Which share of S replaced by Te gives W2MoSe2S4 (single layer) a formation energy of −0.3111 eV/atom, to within 0.0300 eV/atom? We find out by calculating with r2SCAN in VASP. The settings we can actually compute are 0, 25, 50, 75 and 100 %, and that is the full list.

Our first try is at 25 %, and it comes out at −0.6930 eV/atom. We're below the target, but with a single run we can't tell which direction helps. So we run at 50 % and get −0.5600 eV/atom. A straight line through the last two runs hits the target at about 97 %. The nearest setting we can use is 100 %, and it gives −0.2974 eV/atom. We now hit −0.3111 eV/atom within the tolerance, which finishes the search after three runs.